**Finding the biaxial strain in the (010) plane at which Cd2Hg2Te2SeS (Pmm2) attains a chosen mean nearest-neighbour distance**

This section concerns the biaxial strain in the (010) plane needed for the mean nearest-neighbour distance of Cd2Hg2Te2SeS (Pmm2) to reach 2.6746 Å, within a tolerance of 0.0010 Å. I ran PET-MAD-S 1.6 calculations in UPET 0.3.1 at successive settings. Calculations can be carried out only at the following settings: -2.25, -1.5, -0.75 and 0 %.

My first run used -1.5 % and gave a value of 2.6588 Å. The value obtained so far was too low. Since stretching a crystal usually moves its atoms apart, I chose -0.75 % as the next setting, which gave 2.6665 Å. From a linear estimate through the last two points, the target should lie at roughly +0.04 %. I chose 0 % as the nearest available setting, which gave 2.6748 Å. The result agrees with the target within the tolerance, and the search was complete after three runs.

For reference, I give every run in the following table, in the order in which it was performed.

```
strain (%)	mean nearest-neighbour distance (Å)
-1.5	2.6588
-0.75	2.6665
0	2.6748
```